Among 12 crystals of space group P4/mmm, one is wanted with a longitudinal speed of sound of 6.6 km/s, give or take 0.1 km/s. The longitudinal speed of sound comes from PET-OMat-S calculations in UPET, run for one candidate at a time.

For each candidate, the mean nearest-neighbour distance is known from earlier calculations:

```
candidate  mean nearest-neighbour distance (Å)
AlRh2Ir                                  2.647
Ce2AlFeO6                                2.056
K3BaSe2I                                 3.379
KPd2As2                                  2.739
HfAlC2                                   2.214
MnCo3                                    2.451
MnCr2Fe                                  2.442
MnFe6Co                                  2.449
Ti3Ni2Mo                                 2.631
Nb3AlRu2                                 2.768
Ga2Cu                                    2.555
BaHfAl2O6                                2.010
```

Among crystals of space group P4/mmm, a larger mean nearest-neighbour distance has mostly gone with a lower longitudinal speed of sound in earlier results. That is a useful guide for picking the next candidate.

The search starts with AlRh2Ir, which gives 5.5 km/s. Too low. Moving to a smaller mean nearest-neighbour distance, the next choice is HfAlC2 (2.214 Å), which yields 6.6 km/s. This is the crystal that was being looked for, so the search ends here.